### Finding a target maximum zone-centre phonon frequency without LO shift among crystals of four elements

Which of 10 crystals of four elements has a maximum zone-centre phonon frequency without LO shift of 589 cm⁻¹, within 10 cm⁻¹? We calculate the maximum zone-centre phonon frequency without LO shift one candidate at a time with PET-OMat-S in UPET 0.3.1.

The table below lists the volume per atom for each candidate, taken from earlier calculations.

```json
[
  {"candidate": "Ge2BiSbTe5 (Cm)", "volume per atom (Å³)": 33.31},
  {"candidate": "Co4NiCu2Ru (P2/m)", "volume per atom (Å³)": 11.57},
  {"candidate": "Zn3Pb5SeS7 (P3m1)", "volume per atom (Å³)": 29.19},
  {"candidate": "Zr2VCo3Si3 (Amm2)", "volume per atom (Å³)": 13.90},
  {"candidate": "Mg2HgTe2S (P3m1)", "volume per atom (Å³)": 31.21},
  {"candidate": "Ga4In2Sb3As3 (P3m1)", "volume per atom (Å³)": 28.89},
  {"candidate": "HfTi2V2N5 (R-3m)", "volume per atom (Å³)": 9.75},
  {"candidate": "Sr2FePtO6 (P4/mmm)", "volume per atom (Å³)": 12.65},
  {"candidate": "TaNbNiMo3 (Cmm2)", "volume per atom (Å³)": 15.74},
  {"candidate": "AlGaNiPd (P4mm)", "volume per atom (Å³)": 13.50}
]
```

Earlier results for crystals of four elements show that those with a larger volume per atom mostly have a lower maximum zone-centre phonon frequency without LO shift. We use this to guide the choice.

1. TaNbNiMo3 comes first. Its maximum zone-centre phonon frequency without LO shift is 245 cm⁻¹.
2. The value lies below the target, so the next candidate has a smaller volume per atom: HfTi2V2N5 at 9.75 Å³, giving 586 cm⁻¹.

With this the target 589 cm⁻¹ is reached, and this crystal is our answer. The search uses two runs.